## Screening of crystals of four elements for a target minimum direct gap

The search concerns which of 13 crystals of four elements has a minimum direct gap of 0.9 eV to within 0.2 eV. Candidates are evaluated one by one using HSE06@PBE in GPAW. Prior to these calculations, all structures were relaxed with PBE.

For every candidate, the mean atomic mass is already available and is listed below.

| candidate | mean atomic mass (u) |
|---|---|
| YMgGaO4 (I4mm) | 35.3 |
| LaTa2AlS8 (Cm) | 65.4 |
| Tl3BiSbCl9 (P3m1) | 90.2 |
| Ba2TaAlO6 (Fm-3m) | 57.9 |
| LaLuAl2O6 (Pmma) | 46.4 |
| CsRbSn2I6 (P4/mmm) | 121.7 |
| Ba2CaMoO6 (Fm-3m) | 50.7 |
| Li2TaNbO6 (Fm-3m) | 38.4 |
| TaGaSn2O6 (P4/mmm) | 58.4 |
| HfGePb2N4 (Cm) | 90.2 |
| YAlSi2O7 (C2/m) | 25.8 |
| LaBe2N2Cl (P-6m2) | 36.7 |
| Al2GaPN2 (P2_1) | 30.4 |

Candidates are selected on the basis that, for crystals of four elements, earlier results mostly link a higher mean atomic mass with a smaller minimum direct gap.

Calculation of the first candidate, YMgGaO4, gives 4.8 eV. The result lies above the target, and the next candidate is therefore Tl3BiSbCl9, whose mean atomic mass is higher at 90.2 u. A value of 3.5 eV is obtained. The value exceeds the target, so a candidate with a higher mean atomic mass is chosen. For CsRbSn2I6 (121.7 u), 0.8 eV is obtained. The target of 0.9 eV is met by CsRbSn2I6, for which 0.8 eV is obtained after three runs.